### Finding the share of P replaced by N that gives AlGa2InP4 (P-42m) a chosen volume per atom

The aim is to find the share of P replaced by N at which the volume per atom of AlGa2InP4 (P-42m) reaches 16.4 Å³, within 0.4 Å³. Calculations with r2SCAN in VASP answer this. The search is restricted to 0, 25, 50 and 75 %, since runs are possible at these settings alone.

The first run, at 75 %, gives 14.2 Å³. The first run was made at an extreme setting. Its result was too low. This left only the settings on one side as candidates. The next choice was 25 %, which gave 18.8 Å³. A linear estimate from the last two results points to about 51 %. The run at 50 %, the closest available setting, gives 16.4 Å³. This value is within the tolerance. The search ends after three runs.